This section searches for the share of Pd replaced by Pt that gives PdSe (P4_2/m) a density of 11.79 g/cm³, with a tolerance of 0.20 g/cm³. All runs use PBEsol, as implemented in VASP 6.6.1. The available settings are limited to 0, 37.5, 62.5, 87.5 and 100 %.

We start at 0 %, which gives 7.90 g/cm³. The value from the first run, at the end of the range, is too low. The search therefore continues on the one remaining side with 62.5 %, which yields 10.24 g/cm³. Moving further in the same direction, to 87.5 %, gives 11.21 g/cm³. The target is not yet reached in this direction. At 100 %, further on, the value is 11.69 g/cm³. The target is reached at 100 %, where the value is 11.69 g/cm³. In total, four runs were made.